At which biaxial strain in the (001) plane does the strain normal to the plane of AlMo3 (Pm-3n) reach 0.65 %, within 0.10 %? We answer this with r2SCAN calculations in VASP 6.6.1. Runs are only possible at the following settings: -2.4, -1.2, +1.2 and +2.4 %.

The first run, at -2.4 %, gives 1.39 %. It is well established that a crystal that is stretched in a plane usually gets thinner across it. With the current value too high, the sensible next choice is +1.2 %, and it yields -0.65 %.

A linear estimate from the last two results puts the target near -1.1 %. We therefore run at -1.2 %, the closest available setting, and obtain 0.68 %. At -1.2 % the result of 0.68 % is close enough to 0.65 %, so we stop here after three runs.

The following table brings together each of the runs described above, kept in their original order.

```
strain (%)  normal strain (%)
-2.4                     1.39
1.2                     -0.65
-1.2                     0.68
```